Calculations with PBEsol in the unnamed code were made for one candidate after another, to find among 11 crystals that contain titanium one with a formation energy of -0.8627 eV/atom within 0.0700 eV/atom. Earlier calculations had already given the mean nearest-neighbour distance of every candidate. These values were as follows.

| candidate | mean nearest-neighbour distance (Å) |
|---|---|
| Ti3In (P6_3/mmc) | 2.8937 |
| TiAl2Ru (F-43m) | 2.6398 |
| TiWGe (R3m) | 2.7397 |
| TiTaNb2C4 (P4mm) | 2.1689 |
| TiTa2NbN4 (P3m1) | 2.1656 |
| ZrTiCoSi2 (I-4m2) | 2.4608 |
| TiSiC2 (P3m1) | 1.9291 |
| HfTiC2 (P4/mmm) | 2.2284 |
| TiTaRe2 (P4mm) | 2.6989 |
| TiSnPb2O6 (P2_1/c) | 2.1038 |
| SrHfTiPbO6 (I-4) | 2.1023 |

In earlier results for crystals that contain titanium, those with a larger mean nearest-neighbour distance had mostly shown a higher formation energy. The candidates were selected on this basis.

First, TiSnPb2O6 was calculated, giving -1.9095 eV/atom.

This was too low, so a crystal with a larger mean nearest-neighbour distance came next: ZrTiCoSi2, with 2.4608 Å. It gave -0.6637 eV/atom.

The result exceeded the target, and HfTiC2, whose mean nearest-neighbour distance was 2.2284 Å, was chosen for its smaller mean nearest-neighbour distance. It gave -0.9005 eV/atom.

This was the crystal that had been looked for, and the search ended.